## Determination of the biaxial strain in the (001) plane at which YIn4N5 (I4/m) attains a prescribed minimum direct gap

For YIn4N5 (I4/m), the biaxial strain in the (001) plane is sought at which the minimum direct gap amounts to 1.44 eV, with a tolerance of 0.02 eV. Calculations with r2SCAN in VASP serve to find it. The settings open to calculation are restricted to -1.5, -0.75, 0, +0.75 and +1.5 %.

A value of 1.12 eV results from the first run, at +0.75 %. The value obtained is too low. To establish which way to go, a further run is carried out at −0.75 %, which yields 1.34 eV.

From a straight line through the two most recent results, the target is expected at about −1.43 %. At −1.5 %, the closest setting available, 1.45 eV is obtained. With this result the target of 1.44 eV is reached within the tolerance, and the search is ended.